How the biaxial strain in the (001) plane sets the mean nearest-neighbour distance of ZnHg3TeSe2S (Pm)

The aim here is to find the biaxial strain in the (001) plane at which ZnHg3TeSe2S (Pm) has a mean nearest-neighbour distance of 2.546 Å, give or take 0.002 Å, using calculations with Stillinger-Weber in LAMMPS. Any answer has to come from a short list, since runs are available at -2, -1, 0, +1 and +2 % and nowhere in between.

A first calculation at -1 % comes out at 2.531 Å. So far the value is too low. Since stretching a crystal usually moves its atoms apart, the next setting to try is 0 %, which gives 2.539 Å. The linear estimate from the two latest runs is about +0.9 %. Running at +1 %, the nearest possible setting, gives 2.547 Å. That is within the tolerance, so the search stops here.